**Determination of the strain along [001] under uniaxial stress yielding a specified mean nearest-neighbour distance for Sr2PdO3 (Immm)**

For Sr2PdO3 (Immm), the strain along [001] under uniaxial stress that brings the mean nearest-neighbour distance to 2.1903 Å within 0.0020 Å was sought through calculations with r2SCAN in VASP. Results can be obtained at -1, 0, +1 and +2 %, and at no other settings.

The search was begun at 0 %, where 2.1765 Å was obtained.

Because stretching a crystal usually moves its atoms apart, a value that is too low indicates on which side the next setting should lie. Accordingly, +1 % was tried, with a result of 2.1911 Å. This result is within the tolerance, so the search was concluded.